Using PET-OMAD-S in UPET, we search for the pressure at which Zn3SO2 (Imm2) has a lattice parameter b of 10.07 Å, to within 0.01 Å. Calculations are available only at 0, 3, 6 and 12 GPa.

The calculation at 0 GPa, the starting point, gives 10.28 Å.

The value so far is too high. Since pressure usually shortens the lattice parameters, the next run used 6 GPa, which gave 10.15 Å.

A straight line through the two most recent points meets the target near 9.7 GPa. The run at 12 GPa, the nearest possible setting, yields 10.07 Å.

This value falls within the tolerance, and no further runs are needed.